Searching crystals that contain yttrium for a given formation energy

Which of these 12 crystals that contain yttrium has a formation energy of -0.6055 eV/atom? We accept anything within 0.1000 eV/atom and check candidates one by one with r2SCAN calculations in VASP. We start from what earlier calculations tell us about the mean nearest-neighbour distance of each candidate:

| candidate | mean nearest-neighbour distance (Å) |
|---|---|
| YSc2Ga2N5 (R3m) | 2.2224 |
| Y3ScP4 (Pm-3m) | 2.8013 |
| La2YAl3O9 (P4/mmm) | 2.0204 |
| YTeO (Cmce) | 2.4588 |
| LuYScAlO6 (R3) | 2.0180 |
| YTlAu2 (Heusler) | 3.0503 |
| CsYHgSe3 (Cmcm) | 2.8554 |
| YHfNi4 (F-43m) | 2.6040 |
| NaLiY2Se4 (Cm) | 2.8008 |
| Y2AlN3 (C2/m) | 2.1744 |
| YSc2N3 (I4/mmm) | 2.2299 |
| YScTaNbO8 (P2) | 1.9601 |

Earlier results give a useful rule for crystals that contain yttrium: where the mean nearest-neighbour distance is larger, the formation energy is mostly higher as well. We let this guide the choice. We begin with YTeO. The calculation gives -2.4984 eV/atom. This is below the target. The next crystal is YTlAu2, whose mean nearest-neighbour distance of 3.0503 Å is larger. It gives -0.6223 eV/atom. That settles it: this is the crystal we were looking for, found after two runs.